# Finding the biaxial strain in the (001) plane that gives Li3SbO4 (I4/mmm) a chosen density

We want the biaxial strain in the (001) plane that brings the density of Li3SbO4 (I4/mmm) to 4.623 g/cm³, to within 0.008 g/cm³. Calculations with PET-OMAD-S in UPET 0.3.1 are used to find it. In this workflow the setting can take the values 0, +0.8, +1.6 and +2.4 % and nothing in between.

The search begins with a run at 0 %, which gives 4.684 g/cm³. The current value is too high. Since stretching a crystal usually lowers its density, the next setting has to lie on the side that corrects this, which is +1.6 %. It gives 4.568 g/cm³. Drawing a straight line through the last two results, we expect the target near +0.84 %. We run the closest available setting, +0.8 %, and get 4.625 g/cm³. The result is within the tolerance, which ends the search.

The runs from this workflow are gathered in the table below, in the order of execution.

| strain (%) | density (g/cm³) |
|---|---|
| 0 | 4.684 |
| 1.6 | 4.568 |
| 0.8 | 4.625 |